We ask at which thickness of a film with (111) faces the surface energy of LaB6 (Pm-3m) reaches 1.55 J/m² within 0.01 J/m², and answer this with PET-OMAD-S calculations in UPET 0.3.1. We compute this quantity only at 4.8, 7.2, 9.5 and 11.9 Å.

At 4.8 Å, the calculation yields 1.57 J/m².
Because the first run sits at an extreme setting and its value exceeds the target, every remaining candidate lies on one side. The next run uses 9.5 Å and yields 1.48 J/m².
The runs at 4.8 Å and 9.5 Å enclose the target. A run at 7.2 Å, in between, gives 1.55 J/m².
This run satisfies the tolerance and completes the search.